# The substitution energy of point defects in crystals that contain arsenic and a search for a set value

Among 9 point defects in crystals that contain arsenic, we look for one with a substitution energy of 1.81 eV, to within 0.07 eV. Candidates are calculated one after another with PBE+D3(BJ) in CP2K 2026.2.

From earlier calculations, the candidates have the following changes in volume per atom:

| candidate | crystal structure | defect | change in volume (%) |
|---|---|---|---|
| GaIn2AsP2 | P3m1 | Cd-doped, cell of 24 atoms | 1.48 |
| Al4AsP3 | R3m | Ge-doped, cell of 32 atoms | 0.24 |
| Ga3In3As4P2 | C222 | C-doped, cell of 24 atoms | −3.80 |
| Ga3SbAs2 | I-4m2 | Zn-doped, cell of 30 atoms | −0.88 |
| Ca2AsCl | P3m1 | Se-doped, cell of 36 atoms | −0.20 |
| Ga3Sb2As | Imm2 | In-doped, cell of 30 atoms | 1.34 |
| RbSr3AsSe2 | P4/mmm | Te-doped, cell of 28 atoms | 1.49 |
| GaAlAs2 | P-4m2 | In-doped, cell of 32 atoms | 1.40 |
| Al2SbAs | P-4m2 | Si-doped, cell of 32 atoms | −0.05 |

Earlier results for point defects in crystals that contain arsenic show that those with a larger change in volume per atom mostly have a lower substitution energy. This guides the choice of the next candidate.

First comes Si-doped Al2SbAs, whose substitution energy is 1.60 eV. The result is too low. With a smaller change in volume per atom of −0.20 %, Se-doped Ca2AsCl is next and gives 1.88 eV. Its value matches the target of 1.81 eV within the tolerance, so this is the crystal we were looking for.